Volume per atom of Al2In3P5 (R3m) as a function of strain along [0001] under uniaxial stress

Target: a volume per atom of 24.242 Å³ (within 0.010 Å³) for Al2In3P5 (R3m). The strain along [0001] under uniaxial stress is varied and each setting is calculated with MACE-MPA-0 in MACE 0.3.16. The answer is limited to the computed settings, which are 0, +0.8, +1.6 and +2.4 %.

A first calculation at 0 % yields 24.140 Å³. The value so far is too low. Since stretching a crystal usually gives it more volume, the next run uses +0.8 %, which gives 24.237 Å³. This satisfies the tolerance. No more settings are tried.